# Screening films with (001) faces for a target ionisation energy

Question: which of 12 films with (001) faces has an ionisation energy of 5.074 eV, within 0.090 eV? The ionisation energy is calculated with TPSS in VASP, one candidate at a time. All crystal structures had been relaxed with another method, r2SCAN, before these runs.

From earlier calculations, the candidates have the following band gaps:

```
candidate	crystal structure	film	band gap (eV)
HfO2(001)	rutile	8.0 Å	3.46
CsReO4(001)	I4_1/amd	7.3 Å	4.46
SrZrO3(001)	Pnma	8.6 Å	3.69
BeO(001)	P4_2/mnm	13.4 Å	5.72
AgCl(001)	rock salt	10.9 Å	1.23
HfSnO4(001)	P2_1/m	13.6 Å	2.39
NaI(001)	rock salt	12.8 Å	4.09
TaNO(001)	P2_1/c	5.2 Å	1.98
SiO2(001)	P4_12_12	8.9 Å	4.03
In2AsP(001)	P2_13	11.1 Å	0.62
NaSbO2(001)	C2/c	10.9 Å	1.79
MgTe(001)	rock salt	11.9 Å	0.99
```

Earlier results for films with (001) faces show that a larger band gap mostly goes with a higher ionisation energy, which guides the choice. First up is NaI(001), at 6.036 eV. This is too high. The next candidate should have a smaller band gap. HfSnO4(001), at 2.39 eV, gives 6.618 eV. Against the rule of thumb, HfSnO4(001) lands further from the target. The band gap alone does not decide the result, and the search continues. To come down, the next choice is In2AsP(001), whose band gap of 0.62 eV is smaller. It gives 4.912 eV. A straight line through the two latest results reaches the target at a band gap of about 0.79 eV. Next is MgTe(001), the closest left at 0.99 eV, giving 5.073 eV. With this result the search has found its crystal, after four runs.